Question: which of 8 crystals that contain tin has a mean nearest-neighbour distance of 2.465 Å, within 0.030 Å? The mean nearest-neighbour distance is calculated for one candidate at a time with PET-OMat-S in UPET. Listed below, the mean atomic mass of every candidate, known beforehand.

<table>
<tr><th>candidate</th><th>mean atomic mass (u)</th></tr>
<tr><td>Sn4Te3Se (P4/mmm)</td><td>117.08</td></tr>
<tr><td>Sr2ZrSnO6 (Fm-3m)</td><td>48.12</td></tr>
<tr><td>SnC (Cm)</td><td>65.36</td></tr>
<tr><td>CsRbSn2Cl6 (P4/mmm)</td><td>66.85</td></tr>
<tr><td>YMgAuSn (F-43m)</td><td>107.22</td></tr>
<tr><td>Ge4SnTe4S (R3m)</td><td>95.17</td></tr>
<tr><td>Y2CdPdSn4 (P4/mmm)</td><td>108.94</td></tr>
<tr><td>Si7Ge4Sn3 (Cm)</td><td>60.23</td></tr>
</table>

Guide for the search: in crystals that contain tin, earlier results pair a higher mean atomic mass mostly with a larger mean nearest-neighbour distance.

Run 1: CsRbSn2Cl6. Result 3.033 Å. A lower mean atomic mass should lower the result. Candidate Sr2ZrSnO6 (48.12 u) gives 2.238 Å. A linear estimate through the last two points gives a mean atomic mass of about 53.47 u. Candidate Si7Ge4Sn3 (60.23 u) is nearest and gives 2.448 Å. The target was 2.465 Å, and this crystal meets it. Search stopped after three runs.